Goal: a Young's modulus of 57.7 GPa, with a tolerance of 4.0 GPa. Candidates: 8 crystals of space group P4/mmm that contain fluorine. Method: PBEsol in GPAW 26.7.0, one crystal per run.

Known from earlier calculations, the volume per atom values of the candidates are as follows.

<table>
<tr><th>candidate</th><th>volume per atom (Å³)</th></tr>
<tr><td>CaHgF4</td><td>13.8</td></tr>
<tr><td>Pb2SbF</td><td>26.8</td></tr>
<tr><td>CsGeI2F</td><td>32.3</td></tr>
<tr><td>YH2F</td><td>19.2</td></tr>
<tr><td>HfTeF2</td><td>23.4</td></tr>
<tr><td>Cs2CuBiF6</td><td>19.9</td></tr>
<tr><td>AlPbS2F</td><td>17.2</td></tr>
<tr><td>TaSF2</td><td>19.2</td></tr>
</table>

The choice rests on earlier results for crystals of space group P4/mmm that contain fluorine. There, the Young's modulus is mostly lower where the volume per atom is larger.

A first run on TaSF2 returns a Young's modulus of 127.2 GPa. Too high. A crystal with a larger volume per atom comes next: Pb2SbF, at 26.8 Å³. It gives 55.1 GPa. With this result, the crystal sought is identified.